For ScRh (CsCl type), the question is which share of Rh replaced by Ag brings the density to 7.417 g/cm³, within 0.050 g/cm³. Runs with PBEsol in VASP 6.6.1 settle it. Calculations are available only at the following settings: 0, 25, 50, 75 and 100 %.

The first run, at 100 %, gives 6.552 g/cm³. A value that is too low at the very edge of the range leaves only one side to search. Of the settings on that side, 75 % comes next. It gives 6.814 g/cm³. A straight line through the last two runs reaches the target at about 17 %. The nearest setting available is 25 %, which gives 7.323 g/cm³. Continuing in the same direction to 0 %, since the last step fell short, we find 7.583 g/cm³. Here the search finds no suitable setting. The target of 7.417 g/cm³ falls between the results for 0 % and 25 %, yet both miss it by more than the tolerance. The best available choice is 25 %, with 7.323 g/cm³. Linear interpolation between the two results suggests the target would be met at about 16 %.